Using r2SCAN in GPAW 26.7.0, I went through 12 crystals of space group C2/m one at a time to find one with a minimum direct gap of 0.47 eV, allowing 0.10 eV. Before these runs, the structures had already been relaxed with PBE+D3(BJ). The mean atomic mass of each candidate was already known and is listed below.

```
candidate  mean atomic mass (u)
ZnCdCl4                   53.27
ScAuBr4                   93.59
LiBiBr4                   89.26
HfSnSe4                  102.18
SnSeS                     76.58
InAuBr4                  105.23
GaAuBr4                   97.72
HfSeS                     96.51
GeSnSe4                   84.54
InTe                     121.21
Li2P3                     21.36
NbS2Cl2                   45.59
```

Earlier results for crystals of space group C2/m showed that those with a higher mean atomic mass mostly had a smaller minimum direct gap, so I used that to guide the choice.

1. First I calculated NbS2Cl2. Its minimum direct gap was 1.58 eV.
2. Since the value was too high, I went for GeSnSe4, with a higher mean atomic mass of 84.54 u. It came out at 0.48 eV.

Since that was close enough to 0.47 eV, this crystal was the one sought.